This report covers a search for the pressure that gives NbAlO4 (P-4m2) a lattice parameter a of 3.400 Å within 0.002 Å, based on PBE calculations in VASP. No settings other than 0, 2, 4, 6 and 8 GPa can be run.

Starting at 0 GPa, the result is 3.403 Å. Status: the value is too high. It is known that pressure usually shortens the lattice parameters. Setting 4 GPa lies on the side this indicates, and its result is 3.386 Å. Since the target falls between the values at 0 GPa and 4 GPa, 2 GPa is run next. Result: 3.395 Å. No available setting meets the target. Settings 0 GPa and 2 GPa are adjacent and bracket 3.400 Å, yet both miss it by more than the tolerance. Closest result: 0 GPa, with 3.403 Å. A straight line between the two results crosses the target near 0.8 GPa.